## Uniaxial stress of ZnSnPbSe4 (I-4) as a function of strain along [001] under uniaxial stress

We want the strain along [001] under uniaxial stress at which ZnSnPbSe4 (I-4) has a uniaxial stress of -0.31 GPa, to within 0.02 GPa. The runs below use PET-OMAD-S in UPET 0.3.1. Only the settings -2, -1, +1 and +2 % can be used here, so any value in between has to be judged from these runs.

We start at -1 %. This gives -0.24 GPa. At this point the result is too high. It is known that more stretching needs more tensile stress. Following that, the next run uses -2 %, and the value there is -0.30 GPa. This falls inside the tolerance, so no further runs are needed. In total the search took two runs.